**Target minimum direct gap among crystals that contain boron**

Which of 16 crystals that contain boron has a minimum direct gap of 1.260 eV, within 0.200 eV? Candidates are calculated one at a time with LAK in VASP. The geometries used here come from an earlier relaxation with PBE.

The mean atomic mass of each candidate is already known and is listed below.

```
candidate	structure	mean atomic mass (u)
Ga2BAs3	P3m1	62.50
Al2B3Sb5	I-4m2	69.52
AgBF4	Cmcm	32.45
AlInB2N4	R3m	27.43
B2PN	R3m	16.65
AlBN2	Cm	16.45
GaB3Sb2P2	R3m	50.95
SnPbB12	P4/mmm	32.55
InB3O6	C2	24.32
Al3In2BN6	P3m1	33.79
B2SbAs	P3m1	54.58
BP	wurtzite	20.89
ScGa2B3N6	P3m1	25.07
Ga2InBP4	P3m1	48.62
ScB3O6	C2	17.34
CuBF4	Cmcm	25.06
```

Earlier results are available for crystals that contain boron. They show that the minimum direct gap mostly falls as the mean atomic mass rises, so a higher mean atomic mass points to a smaller minimum direct gap. This guides the selection.

The first candidate is Al3In2BN6, with a minimum direct gap of 0.671 eV. The result is below the target. A lower mean atomic mass is chosen next: AlInB2N4, with 27.43 u, which gives 1.211 eV. This value is within the tolerance. The search ends with this crystal, after two runs.